The search determines the biaxial strain in the (100) plane at which the minimum direct gap of Y2ScInN4 (C2/m) reaches 1.42 eV to within 0.01 eV, using PBE calculations in Quantum ESPRESSO 7.5. The computed data cover only the settings -1, 0, +1 and +2 %.

Initially, at +1 %, the value is 1.48 eV. As the value is too high and the trend unknown, a second run at -1 % yields 1.41 eV. This is within the tolerance of the target, and the search ends. Interpolation between the runs places the exact value of 1.42 eV at about -0.71 %.